Using VASP with G0W0@PBE, runs for NaCNO (R3m) at different values of pressure are made until the band gap comes within 0.01 eV of 7.86 eV. Before these calculations, all crystal structures had been relaxed with r2SCAN. Runs can be done at 0, 2, 4 and 8 GPa only.

At 0 GPa, the first calculation returns 7.69 eV. Since the opening run already used the extreme setting and fell short, the search can only move one way from here. Running 2 GPa next: 7.75 eV. A straight line through the last two runs reaches the target near 5.7 GPa. The nearest available setting is 4 GPa, which gives 7.79 eV. From the last two runs, a linear estimate gives roughly 7.5 GPa. The closest setting that can be run is 8 GPa, and it yields 7.86 eV. This meets the tolerance. Search finished.

The table below collects every run so far, in order of execution.

<table>
<tr><th>pressure (GPa)</th><th>band gap (eV)</th></tr>
<tr><td>0</td><td>7.69</td></tr>
<tr><td>2</td><td>7.75</td></tr>
<tr><td>4</td><td>7.79</td></tr>
<tr><td>8</td><td>7.86</td></tr>
</table>